We want the strain normal to the plane of WMoSe2S2 (P-6m2) to be 0.21 %, within 0.04 %. The question is which biaxial strain in the (0001) plane gives this. Calculations with PBE+D3(BJ) in the unnamed code answer it. Only the following settings can be computed: -1, -0.5, +0.5 and +1 %.

The first setting is +1 %. The value there is -0.35 %. The value so far is too low. We know that a crystal that is stretched in a plane usually gets thinner across it. So the next setting is +0.5 %, on the side this points to. It gives -0.17 %. By a linear estimate, the target is reached at about -0.56 %. We take -0.5 %, the nearest setting. The run gives 0.18 %. This meets the target of 0.21 % within the tolerance. The search took three runs.